The biaxial strain in the (0001) plane that gives MoN (P6_3mc) a chosen volume per atom

For MoN (P6_3mc), the volume per atom depends on biaxial strain in the (0001) plane. The aim is a value of 9.74 Å³, within 0.02 Å³. The calculations are done with PBEsol in Quantum ESPRESSO 7.5. The settings at which a calculation may be performed are restricted to -0.8, 0, +0.8 and +1.6 %.

At 0 %, the first run yields 9.85 Å³.

So far the result was too high. It is known that stretching a crystal usually gives it more volume. That pointed to -0.8 % as the next setting. The run gave 9.73 Å³.

The target is 9.74 Å³, and this is within the tolerance. We stop here.